Co2Cu4PdPt (P4mm): the pressure that gives a chosen lattice parameter c

This search looks for the pressure that gives Co2Cu4PdPt (P4mm) a lattice parameter c of 14.16 Å, within 0.02 Å. All runs use EAM in LAMMPS. The available settings are 0, 5, 10 and 15 GPa. No others can be run.

First setting 0 GPa. The value comes out as 14.33 Å. The value so far is too high. It is known that pressure usually shortens the lattice parameters. So the next setting is 10 GPa. It gives 14.04 Å. By a straight line through the last two results, the target lies near 5.9 GPa. 5 GPa is the closest setting available. It yields 14.17 Å. The value is within the tolerance. The target was 14.16 Å. Runs made: three runs.